The pressure is varied until the lattice parameter c of SiO2 (P3_121) comes to 5.078 Å, within 0.010 Å. The runs use non-SCC DFTB in DFTB+ 25.1. Only 0, 3, 6 and 9 GPa are possible as settings for the runs.

A first run at 0 GPa gives 5.328 Å. The current result is too high, and pressure usually shortens the lattice parameters. The search therefore continues with 3 GPa, which gives 5.176 Å.

A linear estimate from the last two runs points to about 4.9 GPa. The closest setting on offer is 6 GPa. It gives 5.110 Å. The direction was right, but the step was too short. Going further to 9 GPa gives 5.075 Å. That meets the target within the tolerance, so the search finishes with four runs.